To see at which biaxial strain in the (110) plane CdNi2O4 (spinel) attains a density of 6.529 g/cm³, within 0.008 g/cm³, we run a sequence of calculations with PBEsol in Quantum ESPRESSO 7.5. It is worth stating the constraint explicitly: the only settings available for runs are -1.5, -0.75, 0, +0.75 and +1.5 %.

Starting at 0 %, we find 6.476 g/cm³. The value so far is too low. Since stretching a crystal usually lowers its density, the next setting should lie on the side this indicates, and so we take -0.75 %, which gives 6.511 g/cm³.

The last step went the right way but not far enough, so we go on to -1.5 %. This gives 6.550 g/cm³. No setting delivers a result within the tolerance. The target of 6.529 g/cm³ is bracketed by the adjacent settings -1.5 % and -0.75 %, but neither one is close enough. We therefore report -0.75 %, with 6.511 g/cm³, as the nearest, and note that a linear estimate puts the target at about -1.10 %.